### Identifying, among crystals of space group I-42d that contain sulfur, a crystal with a specified transverse speed of sound

Which of 9 crystals of space group I-42d that contain sulfur has a transverse speed of sound of 1.721 km/s, to within 0.030 km/s? To answer this, the transverse speed of sound is calculated with r2SCAN in VASP 6.6.1 for one candidate at a time. Earlier calculations provide the mean nearest-neighbour distance for every candidate, as given in the following table.

```
candidate,mean nearest-neighbour distance (Å)
AlAgS2,2.3331
Mg2TeS,2.5492
InAgS2,2.5000
Cd2TeS,2.6314
AgGaS2,2.3532
GeS2,2.2312
SiS2,2.1359
Cd2SeS,2.5779
SnS2,2.4111
```

In earlier results for crystals of space group I-42d that contain sulfur, the mean nearest-neighbour distance and the transverse speed of sound mostly move in opposite directions, those with a larger mean nearest-neighbour distance having a lower transverse speed of sound. This serves as a guide to the choice.

The search begins with Cd2SeS, whose transverse speed of sound is calculated to be 1.770 km/s. Since the value exceeds the target, the next candidate should have a larger mean nearest-neighbour distance. The choice falls on Cd2TeS (2.6314 Å), which gives 1.711 km/s. With this value, the crystal meets the target of 1.721 km/s and the search is complete after two runs.